Looking for a minimum direct gap of 0.59 eV within 0.05 eV among 14 crystals that contain germanium, calculating one candidate at a time with LDA in GPAW. Structures come from an earlier relaxation with r2SCAN+rVV10.

Known mean atomic mass values for the candidates:

| candidate | structure | mean atomic mass (u) |
|---|---|---|
| GeICl | Pnma | 78 |
| GeBiSbTe4 | C2/m | 131 |
| GeBiSbTe4 | Cm | 131 |
| MgZrGe2O5 | P3m1 | 38 |
| GeSiC2 | R3m | 31 |
| SiGe4C3 | Pmm2 | 44 |
| AlGeTe3 | P-31m | 96 |
| Sc2Ge2S5 | P-3m1 | 44 |
| GeBiSb3Te7 | P3m1 | 128 |
| GeSnTeSe | Pmc2_1 | 99 |
| CdGeO2 | P4/nmm | 54 |
| GeTe | Pnma | 100 |
| PdGeS3 | C2/m | 55 |
| Ge4TeSeS2 | Pm | 70 |

Earlier work on crystals that contain germanium suggests a rule of thumb: where the mean atomic mass is higher, the minimum direct gap is mostly smaller. We follow it here.

We started with Sc2Ge2S5. Its minimum direct gap comes out at 0.86 eV.

Since the value exceeds the target, the next candidate is PdGeS3, whose mean atomic mass is higher at 55 u. Its result is 1.31 eV.

That went the wrong way for PdGeS3. Mean atomic mass clearly isn't the whole story, but the search goes on. Since the value exceeds the target, the next candidate is GeTe, whose mean atomic mass is higher at 100 u. Its result is 0.48 eV.

From a straight line through the last two results, we'd want a mean atomic mass near 94 u. AlGeTe3 comes nearest (96 u) and gives 0.99 eV.

Too high, so we chose GeSnTeSe, with a higher mean atomic mass of 99 u. It gives 0.56 eV.

That settles it: this is the crystal we were looking for.